### Screening crystals of two elements by Young's modulus

Among 10 crystals of two elements, we look for a crystal whose Young's modulus equals 56.48 GPa within 6.00 GPa. Each candidate is calculated in turn with RPBE in SIESTA 5.4.2. Earlier calculations report the volume per atom of all candidates, and the table below summarises these values.

| candidate | structure | volume per atom (Å³) |
|---|---|---|
| MgTe | wurtzite | 35.869 |
| ZrO2 | P4_2/mnm | 13.309 |
| CdTe | zinc blende | 38.534 |
| GaAs | Pa-3 | 23.290 |
| SnC | zinc blende | 17.121 |
| ZnSe | zinc blende | 24.515 |
| HfAs | rock salt | 20.697 |
| TiC | zinc blende | 13.479 |
| InAs | Pa-3 | 28.512 |
| AgAu3 | Cu3Au type | 18.872 |

For crystals of two elements, earlier results link a larger volume per atom to a lower Young's modulus in most cases, which directs the search.

1. We start with GaAs, whose Young's modulus comes out at 92.36 GPa.
2. Since the result is too high, the next candidate has a larger volume per atom. For InAs (28.512 Å³), we obtain 60.23 GPa.

With this result, the search finds the crystal that matches the target of 56.48 GPa.